At which pressure does Ga2CuAgSe4 (I-4) attain a minimum direct gap of 1.33 eV, within a tolerance of 0.02 eV? Calculations with HSE06 in VASP 6.6.1 are used to answer this. The geometries were taken from an earlier relaxation carried out with PBEsol. Calculations are available only at the following settings: 0, 1.5, 3 and 6 GPa.

At 0 GPa, the starting point, the calculation returns 1.25 eV. At the extreme setting used first, the computed value is too low. The remaining settings lie on a single side, and 3 GPa is taken next. It gives 1.41 eV.

From the last two points, a linear estimate puts the target at roughly 1.5 GPa. Using 1.5 GPa, the nearest available setting, the calculation gives 1.33 eV. The result matches the target within the tolerance, and the workflow stops after three runs.

The runs described above are listed below in the order in which they were performed.

| pressure (GPa) | minimum direct gap (eV) |
|---|---|
| 0 | 1.25 |
| 3 | 1.41 |
| 1.5 | 1.33 |